The runs below search 10 crystals of space group I4_1/amd for one with a volume per atom of 122.63 Å³, within 1.00 Å³. Candidates are taken in turn, and each is calculated with PBE in the unnamed code.

The table below gives the mean atomic mass of each candidate, which was already known before the search began.

```
candidate  mean atomic mass (u)
InP2                         59
P                            31
Ge2Sb                        89
Zn2Sb                        84
BiVO4                        54
Ge2N                         53
Ca                           40
Br                           80
SiO2                         20
Cs                          133
```

The choice of candidates followed a trend seen in earlier results for crystals of space group I4_1/amd, where a higher mean atomic mass mostly comes with a larger volume per atom.

For SiO2, the first crystal tried, the result is 8.83 Å³. Being below the target, this calls for a higher mean atomic mass. The next candidate is therefore Cs, whose mean atomic mass of 133 u leads to 122.98 Å³. This crystal is the one that was looked for, and the search stopped here.